Finding the share of Se replaced by S at which NbPtTe2Se2 (single layer) reaches a target mean nearest-neighbour distance

To find the share of Se replaced by S at which the mean nearest-neighbour distance of NbPtTe2Se2 (single layer) is 2.5146 Å, within 0.0040 Å, I ran a series of calculations with PET-MAD-S 1.6 in UPET. The settings open to us are 0, 25, 50, 75 and 100 %, and no other values can be run.

I started at 50 % and got 2.5718 Å. This was above the target, but with only one run I could not tell which direction to take, so I tried 75 % next and got 2.5372 Å.

A straight line through the last two runs reaches the target at about 91 %, and the nearest setting available is 100 %, which gave 2.5153 Å. Since this lies within the tolerance, the search was complete after three runs.